For 8 crystals of space group P1 that contain nitrogen, the band gap is calculated successively with PBEsol in VASP until one is found with a value of 2.000 eV, within 0.050 eV.

Previous calculations have established the mean nearest-neighbour distance of each candidate, and these values are summarized in the table.

| candidate | mean nearest-neighbour distance (Å) |
|---|---|
| YSc2GaN4 | 2.131 |
| Al3Ga2InN6 | 1.919 |
| Li4Ge3SnN4O4 | 1.837 |
| MgZnSiGeN4 | 1.847 |
| TaNb3N4O4 | 2.009 |
| ScGa2InN4 | 1.992 |
| Al3In2BN6 | 1.808 |
| Al2Ga3InN6 | 1.924 |

Prior results for crystals of space group P1 that contain nitrogen suggest that the band gap is mostly smaller where the mean nearest-neighbour distance is larger, and the search makes use of this relation.

The search begins with TaNb3N4O4, for which the calculation gives 1.600 eV.

Since the value falls short of the target, the search turns to a crystal with a smaller mean nearest-neighbour distance, namely Al2Ga3InN6 (1.924 Å). The result is 2.027 eV.

With this value the search is complete, as this crystal meets the requirement.